**Mean nearest-neighbour distance of ScN (rock salt) as a function of pressure**

At which pressure does the mean nearest-neighbour distance of ScN (rock salt) reach 2.2133 Å, within 0.0010 Å? Calculations with PBEsol in Quantum ESPRESSO 7.5 are used to find out. The available settings are limited to 0, 1.5, 3 and 6 GPa.

The first run, at 0 GPa, gives 2.2325 Å. The current value is too high. It is known that pressure usually brings the atoms closer together, so 1.5 GPa is the sensible next setting. It gives 2.2274 Å. By a linear estimate from the last two points, the target sits at about 5.6 GPa. The run at 6 GPa, the closest available, gives 2.2128 Å. This is close enough to 2.2133 Å, and the search ends.